**Screening crystals of space group I4_1/a for one particular refractive index**

The task is to find, among 11 crystals of space group I4_1/a, one with a refractive index of 2.47, give or take 0.02. Each candidate is calculated in turn with PBEsol in VASP. Previous work has computed the minimum direct gap for each candidate. The table collects these values.

| candidate | minimum direct gap (eV) |
|---|---|
| BaWS4 | 1.47 |
| YNbO4 | 4.01 |
| TlTcO4 | 2.28 |
| HfTiO4 | 3.34 |
| VAlO4 | 2.00 |
| YVO4 | 2.72 |
| CaSeO4 | 3.43 |
| YTaO4 | 4.60 |
| YAsO4 | 3.77 |
| VInO4 | 1.68 |
| HfSnO4 | 3.09 |

For crystals of space group I4_1/a, the minimum direct gap and the refractive index tend to move in opposite directions. Earlier results show that a larger minimum direct gap mostly means a lower refractive index. The search follows that hint.

We start with TlTcO4. The calculation gives 2.08. That is too low, so the next candidate should have a smaller minimum direct gap. The choice is BaWS4, whose minimum direct gap is 1.47 eV. It gives 2.47. That makes this crystal the answer. It took two runs to find it.